This page records a search among 12 crystals that contain antimony for a minimum direct gap of 1.8 eV (tolerance 0.2 eV). Each candidate was calculated individually with HSEsol as implemented in the unnamed plane-wave code. The geometries were taken from an earlier relaxation performed with PBE. The table below lists the mean atomic mass of each candidate, which is already known.

| candidate | structure | mean atomic mass (u) |
|---|---|---|
| Au2BiSbS4 | Cc | 107 |
| Al2In2Sb3As | R3m | 90 |
| Al2Ga2InSb5 | R3m | 92 |
| Ba2AlSbO6 | P4/mmm | 52 |
| K4TaSbO6 | P3 | 46 |
| Au2BiSbSe4 | Cc | 130 |
| K4VSbO6 | P3 | 35 |
| Al2SbP | R3m | 52 |
| Ca2TaSbO6 | I4/m | 48 |
| Li7SbO6 | R3 | 19 |
| Y2TaSbO8 | Cm | 51 |
| FeSbO3 | R3c | 45 |

For crystals that contain antimony, earlier results indicate that the minimum direct gap is mostly smaller where the mean atomic mass is higher. The choice of candidates follows this tendency.

The search begins with Au2BiSbS4, which gives 2.3 eV. As the result exceeds the target, the search moves to a higher mean atomic mass. The next candidate, Au2BiSbSe4 (130 u), yields 1.7 eV. The result falls within the tolerance, so this crystal is the one that was looked for, and the search ends after two runs.